Selection of sheets that contain sulfur by electron affinity

This search looked among 11 sheets that contain sulfur for one with an electron affinity of 4.1 eV, within 0.1 eV. Candidates were calculated one after another using LDA in Quantum ESPRESSO 7.5. Before these calculations, all structures were relaxed with PBEsol. The band gap of each candidate was known from earlier calculations and is listed below.

\begin{tabular}{lr}
\hline
candidate & band gap (eV) \\
\hline
ZrS3 & 0.95 \\
Pt3TeSe3S2 & 1.35 \\
SnS & 1.23 \\
Hf2Pt2Se3S5 & 0.87 \\
PbPS3 & 2.04 \\
W2MoS6 & 1.85 \\
MoS3 & 0.53 \\
GeS & 1.22 \\
ZrHf2S6 & 1.03 \\
ZrHf4TiS12 & 0.69 \\
TiS3 & 0.18 \\
\hline
\end{tabular}

The choice of the next candidate was guided by earlier results for sheets that contain sulfur: in these, a larger band gap was mostly found together with a smaller electron affinity.

1. The first candidate was TiS3, with an electron affinity of 5.4 eV.
2. The value exceeded the target, so the search moved to a larger band gap, taking ZrHf2S6 (1.03 eV). It gave 5.5 eV.
3. Against expectation from the band gap, the result for ZrHf2S6 moved away from the target. The search continued with other candidates. Being too high, this pointed to a crystal with a larger band gap. The choice was W2MoS6, with 1.85 eV, and it gave 4.2 eV.

The search ended here, since this crystal was the one being looked for.